The task is to find the biaxial strain in the (001) plane at which Ba2HfTiO6 (P4/mmm) has a minimum direct gap of 1.936 eV, allowing a deviation of 0.005 eV. To do so, we perform calculations with PBEsol in VASP 6.6.1. In the present case, a calculation can be run at 0, +1.2, +2.4 and +3.6 % only.

A first calculation is made at +2.4 %. The result is 1.895 eV. The value is below the target, but one run alone does not show which way to move. A second run at +3.6 % yields 1.855 eV.

If we draw a straight line through the last two runs, it meets the target at roughly +1.2 %. We therefore take the nearest available setting, +1.2 %, and obtain 1.937 eV. With this result the target is met within the tolerance. In total the search required three runs.